**Looking through crystals of three elements for a target value of minimum direct gap**

Question: which of 13 crystals of three elements has a minimum direct gap of 1.264 eV, within 0.200 eV? The minimum direct gap is calculated for one candidate at a time, with PBE in ABINIT. The crystal structures were relaxed beforehand with r2SCAN. Candidates with their known mean atomic mass:

| candidate | mean atomic mass (u) |
|---|---|
| Si2GeO6 (C2/c) | 25.0 |
| TiSi2O6 (C2/c) | 22.2 |
| CsPbI3 (cubic perovskite) | 144.2 |
| CaHfO3 (cubic perovskite) | 53.3 |
| Zn2TeSe (R3m) | 84.3 |
| NaBiS2 (R-3m) | 74.0 |
| K4ZnSb2 (C222_1) | 66.5 |
| LuBO3 (R-3c) | 46.8 |
| CdZnS2 (R3m) | 60.5 |
| Rb2SnCl6 (Fm-3m) | 55.8 |
| BaTiO3 (R3m) | 46.6 |
| Sr2ZrO4 (I4/mmm) | 47.2 |
| ZrSiO4 (I4_1/amd) | 30.6 |

Among crystals of three elements, a higher mean atomic mass mostly goes with a smaller minimum direct gap, according to earlier results. The choice follows this. The first calculation, for TiSi2O6, gives 3.494 eV. To bring the value down, CdZnS2 is chosen (mean atomic mass 60.5 u, higher). Result: 1.317 eV. Close enough to 1.264 eV, so this crystal is the answer. Stopped after two runs.